The aim of this numerical experiment is to find the strain along [110] under uniaxial stress at which the uniaxial stress of La2Ti2O7 (Fd-3m) reaches −7.14 GPa, within 0.70 GPa, using PBE calculations in VASP. Only the settings -3, -1.5, +1.5 and +3 % are admissible in the runs, which means that the search proceeds over these values alone.

At −1.5 %, the starting point of the search, the result is −3.56 GPa. As the current result is too high and more stretching needs more tensile stress, the search continues on the side this indicates, with −3 %. That run gives −7.46 GPa.

That is close enough to the target, so the search stops at this point, having taken two runs. Interpolation between the results places the exact value of −7.14 GPa at about −2.88 %.